Here 12 crystals of two elements are screened for an elastic constant C11 of 137.9 GPa, within 8.0 GPa. The elastic constant C11 of each candidate is computed separately with PBE in GPAW.

For each candidate, the volume per atom is available from earlier calculations. The table that follows gives these values.

| candidate | structure | volume per atom (Å³) |
|---|---|---|
| TlI | rock salt | 45.0 |
| Al2Au | antifluorite | 18.6 |
| SiPb | zinc blende | 30.9 |
| WN | wurtzite | 11.9 |
| GaP | zinc blende | 21.3 |
| CaPd2 | cubic Laves | 19.3 |
| GeTe | rock salt | 27.0 |
| ZrBe5 | P6/mmm | 10.4 |
| MgSe | zinc blende | 26.9 |
| SrTe | rock salt | 37.9 |
| HgTe | P3_121 | 33.5 |
| CdPt3 | Cu3Au type | 16.4 |

Within crystals of two elements, earlier results show a trend. Those whose volume per atom is larger mostly have an elastic constant C11 that is lower. This trend guides which candidate is taken next.

The search starts with TlI, which gives 32.7 GPa. Since the result is too low, SiPb is chosen next for its smaller volume per atom of 30.9 Å³. It yields 65.1 GPa. Being below the target, this calls for a candidate with a smaller volume per atom. GaP, at 21.3 Å³, gives 125.2 GPa. A straight line through the last two points indicates a volume per atom of about 19.3 Å³, and CaPd2, whose volume per atom of 19.3 Å³ is the nearest among the rest, returns 132.4 GPa. The target was 137.9 GPa, and this result lies within the tolerance. This crystal is therefore the one that was sought.